Calculations with PBE0@PBE in GPAW were performed for one candidate at a time, in order to identify among 9 crystals of space group Cm one whose band gap is 2.522 eV, within 0.050 eV. The crystal structures had previously been relaxed with PBE+D3(BJ). The candidates are listed below together with their known mean atomic mass.

| candidate | mean atomic mass (u) |
|---|---|
| Ga3Se2S | 67 |
| GaIn3Te2Se2 | 103 |
| WMoS4 | 68 |
| W3MoSe4S4 | 91 |
| Bi3SbTe6 | 151 |
| WMoSe4 | 99 |
| WMoO4 | 57 |
| MgSn3O4 | 56 |
| WMoTe4 | 132 |

For crystals of space group Cm, earlier results indicate that the band gap is mostly smaller where the mean atomic mass is higher. This was taken into account when the candidates were chosen. The calculation for WMoS4, taken first, gave 1.965 eV. This result is too low, so a candidate with a lower mean atomic mass was taken next: MgSn3O4, with a mean atomic mass of 56 u. It gave 2.503 eV. This crystal is thus the one that was looked for, and no further candidates were calculated.